A wanted work function within a set of films that contain germanium

Here we search 11 films that contain germanium for a work function of 4.300 eV within 0.060 eV. We run PBEsol calculations in GPAW, one candidate after the other.

For each candidate, the mean nearest-neighbour distance is known from previous calculations. We list these values first.

\begin{tabular}{lrrr}
\hline
candidate & crystal structure & film & mean nearest-neighbour distance (Å) \\
\hline
W2MoSi4Ge2(010) & C2/m & 4.6 Å & 2.5234 \\
SiGePbC(11-20) & P3m1 & 5.7 Å & 2.0725 \\
BaMg2Ge2(100) & I4/mmm & 4.6 Å & 2.7311 \\
YAl2Ge2(11-20) & P-3m1 & 4.2 Å & 2.5978 \\
Ge3C(100) & P-4m2 & 9.1 Å & 2.1420 \\
VGaGe2(11-20) & P3m1 & 4.1 Å & 2.4760 \\
ZrAgGe(001) & I4/mmm & 14.3 Å & 2.7316 \\
NiIrGe2(010) & P2\_1/m & 7.2 Å & 2.3625 \\
SrCaGeSn(010) & – & 9 Å, Sr at the surface & 2.8852 \\
Ta3SiGe5(001) & C2 & 20.1 Å & 2.6165 \\
MoSiGe(110) & I4mm & 9.2 Å & 2.5537 \\
\hline
\end{tabular}

Earlier results for films that contain germanium show that those with a larger mean nearest-neighbour distance mostly have a smaller work function. We use this to guide the choice.

We start with VGaGe2(11-20). Its work function is 4.454 eV. That is too high, so we turn to a crystal with a larger mean nearest-neighbour distance: MoSiGe(110), with 2.5537 Å. It gives 4.322 eV. That is within the tolerance, so this crystal is the one we wanted.